## Searching crystals of space group Pm for a target mean nearest-neighbour distance

The task is to find, among 13 crystals of space group Pm, one with a mean nearest-neighbour distance of 1.79 Å, to within 0.04 Å. Each candidate needs its own PET-MAD-S 1.6 calculation in UPET 0.3.1.

Here is the known mean atomic mass of each candidate.

\begin{tabular}{lr}
\hline
candidate & mean atomic mass (u) \\
\hline
Si3Ge2SnC2 & 46.5 \\
Ge4Sn2Te4SeS & 95.8 \\
Sc2Br3Cl3 & 54.5 \\
Zr2Hf2Si3Ge & 87.0 \\
BeCd2HgTe4 & 118.1 \\
Sn2CN4 & 43.6 \\
GaAl3As4 & 56.3 \\
AlGaIn2As2P2 & 67.3 \\
Zn3Cd3Te4S2 & 92.3 \\
Si5C7 & 18.7 \\
Al3Ga5C6 & 35.8 \\
ZrCrO5 & 31.9 \\
Si2Sn & 58.3 \\
\hline
\end{tabular}

The choice follows a trend from earlier results for crystals of space group Pm. Where the mean atomic mass is higher, the mean nearest-neighbour distance is mostly larger as well.

1. The search begins with BeCd2HgTe4. The calculation yields a mean nearest-neighbour distance of 2.64 Å.
2. Since the value exceeds the target, Sc2Br3Cl3 comes next, with a lower mean atomic mass of 54.5 u. It gives 2.58 Å.
3. To bring the value down, you take Si5C7, with a lower mean atomic mass (18.7 u), and obtain 1.73 Å.
4. A straight line through the last two results puts the target at a mean atomic mass of about 21.2 u. Of the candidates left, ZrCrO5 comes nearest with 31.9 u, and it gives 1.79 Å.

The value is close enough to 1.79 Å, so this crystal is the answer.